**Search over biaxial strain in the (001) plane for the wanted Drude plasma energy of TaC (rock salt)**

This part of the work searches over biaxial strain in the (001) plane for TaC (rock salt) until its Drude plasma energy matches 8.42 eV to within 0.01 eV, using LDA calculations in VASP. For now, the set of settings we can run is limited to -0.8, 0, +0.8 and +1.6 %.

The first run, at +1.6 %, gives 8.17 eV. A value that is too low from the very end of the range narrows things down to one side. Our next run therefore used +0.8 %, and it returned 8.25 eV.

The linear estimate from the two most recent runs is about -0.90 %, so we went to the nearest available setting, -0.8 %. That gives 8.42 eV. This is close enough to the target of 8.42 eV, and we stop after three runs.

All runs from this round are collected below, oldest first.

| strain (%) | Drude plasma energy (eV) |
|---|---|
| 1.6 | 8.17 |
| 0.8 | 8.25 |
| -0.8 | 8.42 |